We want to know at which biaxial strain in the (10-10) plane the density of SiC (P3m1) reaches 3.35 g/cm³, within 0.01 g/cm³. We answer this with Vashishta calculations in LAMMPS 22 Jul 2025. Runs are available at -3, -1.5, 0, +1.5 and +3 % and at no other settings.

The search opens with a run at 0 %, which gives 3.23 g/cm³. The value obtained so far is too low. Since stretching a crystal usually lowers its density, the next run uses −3 %, which gives 3.35 g/cm³. With this result inside the tolerance, we stop after two runs.